Target: mean nearest-neighbour distance of Ba2TiNbO6 (P4/mmm) equal to 2.1959 Å within 0.0009 Å, varying biaxial strain in the (001) plane. Method optB88-vdW, code VASP 6.6.1. There are no runs outside -2, -1, 0, +1 and +2 %, so intermediate settings cannot be checked.

I began at −2 % and got 2.1717 Å. The last value is too low, and stretching a crystal usually moves its atoms apart. The next setting is therefore 0 %, with a result of 2.1929 Å. The change was in the right direction but too small. A run at +2 % gives 2.2027 Å. Fitting a line through the last two results puts the target near +0.6 %. I ran the nearest setting, +1 %: 2.1976 Å. The target of 2.1959 Å falls between the results for 0 % and +1 %, which are adjacent settings, and both miss it by more than the tolerance. Best available: +1 %, giving 2.1976 Å. A straight line between the two reaches the target near +0.6 %.

The full list of runs, in order of execution:

| strain (%) | mean nearest-neighbour distance (Å) |
|---|---|
| −2 | 2.1717 |
| 0 | 2.1929 |
| 2 | 2.2027 |
| 1 | 2.1976 |